**Finding the biaxial strain in the (0001) plane at which NaScO2 (R-3m) reaches a target mean nearest-neighbour distance**

At which biaxial strain in the (0001) plane does the mean nearest-neighbour distance of NaScO2 (R-3m) come to 2.225 Å, within 0.003 Å? This was determined from PBEsol calculations in Quantum ESPRESSO 7.5. Within this study, runs can be made at 0, +1.5, +3 and +4.5 % and at no other setting.

A first calculation at 0 % results in 2.199 Å. At this stage the result was too low. It is known that stretching a crystal usually moves its atoms apart, so +1.5 % was chosen next, giving 2.215 Å. Linear estimation from the last two results places the target near +2.4 %, so we ran +3 %, which yields 2.232 Å. No setting reached the target of 2.225 Å. The neighbouring settings +1.5 % and +3 % bracket it, but neither result lies within the tolerance. The closest is +3 %, with 2.232 Å, and linear interpolation between the two results places the target at about +2.4 %.